Among 13 crystals of space group I4/mmm that contain oxygen, the search looks for a band gap of 1.6 eV, allowing 0.1 eV. Each candidate is calculated separately with HSE06@PBE in GPAW. The geometries had been relaxed with PBE before the present calculations.

The mean atomic mass of every candidate is already known and is listed below.

| candidate | mean atomic mass (u) |
|---|---|
| Ba2SrHf4SnO12 | 69.3 |
| TaNbAl2Pb4O12 | 67.4 |
| KAgO | 54.3 |
| BaSrTaInO6 | 61.7 |
| K4I2O | 60.9 |
| Al2O3 | 20.4 |
| SnPb2O4 | 85.3 |
| GeO2 | 34.9 |
| Nb2O5 | 38.0 |
| NaAgO | 49.0 |
| Bi2SeO2 | 105.8 |
| Mg3ZnO4 | 25.3 |
| SrLi2Ta2O7 | 47.9 |

Among crystals of space group I4/mmm that contain oxygen, a higher mean atomic mass has mostly gone with a smaller band gap in earlier results. The search uses this as a guide. The calculation for Al2O3 comes first and yields 6.1 eV. The result exceeds the target. Next comes Bi2SeO2, whose mean atomic mass is higher at 105.8 u. Result: 1.1 eV. This is too low, so the next candidate has a lower mean atomic mass: SnPb2O4, with 85.3 u. It gives 3.2 eV. Total: three runs. Expected mean atomic mass of the wanted crystal, from the data and the guiding rule: 85.3 u to 105.8 u. No untried candidate lies within these bounds, so the search closes here. The closest result was that of Bi2SeO2, with 1.1 eV.